The share of F replaced by Cl at which the formation energy of Rb2KAsF6 (Fm-3m) reaches -2.331 eV/atom, within 0.100 eV/atom, was determined by calculations with PBEsol in GPAW. Only 0, 50, 83.3 and 100 % are available as settings for these runs.

First, a run at 100 % was made, giving -1.507 eV/atom. Since the first run already used an extreme setting and its value came out too high, the search could only continue in one direction. The next run was made at 50 %, which gave -2.007 eV/atom. A linear estimate from the last two runs puts the target at about 18 %, so the nearest setting available, 0 %, was used next. It gave -2.511 eV/atom. The search ended without a suitable setting. The results for 0 % and 50 %, which are neighbours among the available settings, enclose the target of -2.331 eV/atom, yet both lie outside the tolerance. 0 % comes closest, at -2.511 eV/atom, and linear interpolation between the two gives about 18 % for the target.